Our aim is a lattice parameter a of 8.414 Å for VPb2Se2ClO8 (P2_1), within 0.050 Å, by choosing the pressure. We find the right setting through PET-OMat-S calculations done with UPET 0.3.1. The settings open to us are limited to 0, 2, 4 and 6 GPa, so only these can be considered.

We start with 0 GPa and obtain 8.554 Å. The result is too high. Physics helps with the next choice here: pressure usually shortens the lattice parameters. Following this, we move to 2 GPa, which gives 8.309 Å. At this point the search stops. The results for 0 GPa and 2 GPa, two adjacent settings, enclose the target of 8.414 Å, but neither is within the tolerance, and no setting lies between them. Of the two, 2 GPa comes closest with 8.309 Å. Interpolating linearly, one would expect the target near 1.1 GPa.